For BaSnO3 (cubic perovskite), we look for the shear strain between [110] and [001] at which the maximum zone-centre phonon frequency without LO shift equals 631.4 cm⁻¹ within 0.5 cm⁻¹. Each run uses HSE06 in the unnamed plane-wave code. We can run the calculation only at 0, +1.5, +3 and +4.5 %.

At 0 %, the starting point, the calculation yields 620.9 cm⁻¹. With the first run at the outermost setting and its value too low, all remaining settings lie on a single side. The calculation therefore continues with +1.5 %, which yields 624.4 cm⁻¹. From a linear estimate through the last two points, the target lies at about +4.5 %. At +4.5 %, the closest available setting, the calculation gives 631.1 cm⁻¹. The result is close enough to the target of 631.4 cm⁻¹, so no further run is needed.